**Search for a target minimum direct gap among crystals that contain lithium**

The question considered is which of 11 crystals that contain lithium reaches a minimum direct gap of 4.09 eV, with a tolerance of 0.20 eV. The minimum direct gap is computed candidate by candidate, with HSE06 in VASP. Structural relaxation was carried out separately, with PBE, before the properties were computed. The candidates and their known mean atomic mass are as follows.

| candidate | structure | mean atomic mass (u) |
|---|---|---|
| Na2LiSbI6 | P4/m | 93.6 |
| Li5TaO5 | C2/m | 26.9 |
| LiNbO3 | R3c | 29.6 |
| LiTaS2 | P6_3/mmc | 63.0 |
| Li3AgO3 | P4_2/mnm | 25.2 |
| Li3LaSbP | P3m1 | 52.1 |
| LiCoO2 | R-3m | 24.5 |
| Li2TaNbO6 | R-3 | 38.4 |
| Li2ICl | R-3m | 44.1 |
| Na2Li2TeSe3 | P3m1 | 53.0 |
| Li4BrCl3 | R-3m | 26.8 |

Among crystals that contain lithium, a higher mean atomic mass has mostly gone with a smaller minimum direct gap in earlier results, and the search uses this as a guide.

1. The first candidate is Li3AgO3, with a minimum direct gap of 2.95 eV.
2. Too low, so the search moves to a lower mean atomic mass. LiCoO2, with 24.5 u, gives 4.08 eV.

This value lies within the tolerance, which identifies the crystal sought. The search stops after two runs.